The task is to find the pressure that gives RbMnCuN2 (P-4m2) a density of states near the Fermi level of 0.60 states/eV per atom. The result may differ from the target by 0.01 states/eV per atom. Each run uses LDA in VASP 6.6.1. The crystal structures had been relaxed beforehand with a different method, PBE. Calculations are available only at 0, 1.5, 3, 4.5 and 6 GPa.

The first setting tried is 0 GPa. The calculation gives 0.57 states/eV per atom. The first run was made at a setting at one end of the range, and its value was too low, so only settings on one side remain. The next run therefore uses 3 GPa, which gives 0.63 states/eV per atom.

The last two runs define a straight line. That line meets the target at about 1.5 GPa. The next run is at the nearest available setting, 1.5 GPa, and gives 0.60 states/eV per atom. The result falls inside the tolerance. The search is complete.